The task is to find, among 15 crystals of four elements, the one with a band gap of 3.4 eV within 0.2 eV. Calculations with r2SCAN+rVV10 in VASP 6.6.1 treat the candidates one by one. The geometries rest on a prior relaxation with PBE, a different method from the one used for the values.

Each candidate comes with a known mean atomic mass, given below.

```
candidate	structure	mean atomic mass (u)
CuAuSnBi	P3m1	147
ScSbTeS2	Imm2	72
Ba3Hf3Al2P2	P-4m2	106
HfSnPb2O6	Pmm2	81
Zr2Rh2BiSb	R3m	120
Cs4SnPBr3	P-6m2	102
FeCoMo4B4	P4/m	54
NaCaLaCl6	P312	46
Cd4P6ICl	C2	66
Ba2TiRuO6	P4/mmm	52
Cs2LaAgCl6	Fm-3m	73
GaInBiAs	Pmm2	117
Li2TaSbO6	R-3	41
Rb4CuAsBr3	P-6m2	80
ZrHfTi2O8	Pm	41
```

For crystals of four elements, earlier results link a higher mean atomic mass to a smaller band gap in most cases. The choice of the next candidate follows this trend. Ba2TiRuO6 comes first and gives 0.0 eV. Too low. A candidate with a lower mean atomic mass follows, namely Li2TaSbO6 at 41 u, and yields 3.4 eV. This crystal is the one the search looks for, so the search stops here.